### Finding a chosen minimum direct gap among crystals that contain chlorine

Which of these 9 crystals that contain chlorine has a minimum direct gap of 1.12 eV, within 0.08 eV? The minimum direct gap is calculated with LDA in FLEUR MaX-R8.1, one candidate at a time. The crystal structures were relaxed with rev-vdW-DF2 before these calculations.

To guide the choice, the mean atomic mass is known for all candidates:

| candidate | structure | mean atomic mass (u) |
|---|---|---|
| BiSCl | P6_3mc | 92.2 |
| BiSeCl | P6_3mc | 107.8 |
| ZnCl2 | R-3m | 45.4 |
| PbCl2 | CdI2 type | 92.7 |
| SnPbCl4 | P2/m | 78.0 |
| PbCl2 | P6_3mc | 92.7 |
| In2ICl | Amm2 | 98.0 |
| SnCl2 | Pnma | 63.2 |
| CdGe2Cl6 | P-3m1 | 52.3 |

Earlier results for crystals that contain chlorine show that those with a higher mean atomic mass mostly have a smaller minimum direct gap, which helps guide the choice.

A first calculation for BiSCl yields a minimum direct gap of 1.54 eV. That is too high, so the next candidate has a higher mean atomic mass: In2ICl, with 98.0 u. It gives 1.15 eV. So this is the crystal in question, and the search stops after two runs.